I looked for the biaxial strain in the (001) plane that brings the minimum direct gap of AlGa2As3 (Imm2) to 0.85 eV, within 0.02 eV, using PBEsol in GPAW 26.7.0. Only -2, -1, 0, +1 and +2 % are available as settings for the runs, so intermediate values can't be checked directly.

The first run, at -1 %, gives 0.90 eV. The value is above the target, but a single run doesn't show the direction. A second run at -2 % gives 0.94 eV. A straight-line fit to the last two runs points to about +0.3 %. The nearest setting is 0 %, with a result of 0.86 eV. That's within the tolerance, so the search is done.